**The strain normal to the plane of CsI (rock salt) as a function of biaxial strain in the (001) plane**

To establish the biaxial strain in the (001) plane that gives CsI (rock salt) a strain normal to the plane of -0.3 %, within 0.1 %, a series of PBEsol calculations is run in VASP. Calculations are available only at -3, -1.5, +1.5 and +3 %.

At -1.5 %, the starting point, the calculation gives 0.3 %. Because a crystal that is stretched in a plane usually gets thinner across it, a value that is too high points to +3 % as the next setting. This run gives -0.6 %. A linear estimate from the last two runs places the target at about +1.5 %. The run is made at +1.5 %, the nearest available setting, and gives -0.3 %. This is within the tolerance of the target, and the search ends here.